## Finding the strain along [0001] under uniaxial stress that gives MgZnSeS (P3m1) the mean nearest-neighbour distance we want

We run VASP with PBEsol on MgZnSeS (P3m1) and change the strain along [0001] under uniaxial stress until the mean nearest-neighbour distance lands on 2.3950 Å, within 0.0006 Å. The runs are limited to -0.8, 0, +0.8 and +1.6 %, and nothing in between.

At 0 %, our first calculation gives 2.3983 Å. Right now we are too high. Here the physics helps: stretching a crystal usually moves its atoms apart. That points us to -0.8 %, which gives 2.3948 Å.

We now hit 2.3950 Å within the tolerance, which finishes the search after two runs. We can interpolate between the runs to find where exactly 2.3950 Å falls: at about -0.754 %.